# Effect of strain along [001] under uniaxial stress on the mean nearest-neighbour distance of TaWSi4 (Cmmm), with a target value in view

At which strain along [001] under uniaxial stress does the mean nearest-neighbour distance of TaWSi4 (Cmmm) reach 2.605 Å, within 0.002 Å? I answer this with r2SCAN calculations in the unnamed code. I can run calculations only at the following settings: -2.25, -1.5, -0.75 and 0 %.

My first run is at 0 %. It gives 2.647 Å.

So far the result is too high. Because stretching a crystal usually moves its atoms apart, the next run used -1.5 %. It gives 2.619 Å.

A straight line through the last two runs reaches the target at about -2.25 %. The nearest available setting is -2.25 %, which gives 2.604 Å.

The value is close enough to 2.605 Å, so I end the search after three runs.